This search looks for the pressure at which the elastic constant C12 of Cu2O (Pn-3m) comes to 182.2 GPa, to within 8.0 GPa. PBEsol calculations, run in VASP 6.6.1. The grid of settings is fixed at 0, 4, 8 and 16 GPa, so every run has to use one of these.

At 8 GPa the result is 163.9 GPa. Result too low, direction unknown. At 4 GPa: 145.0 GPa.

Direction reversed. Run at 16 GPa returns 201.6 GPa. Between 8 GPa and 16 GPa there is no further setting, and neither hits 182.2 GPa within tolerance. Best result: 8 GPa, at 163.9 GPa. Interpolating linearly between the two gives about 11.9 GPa for the target.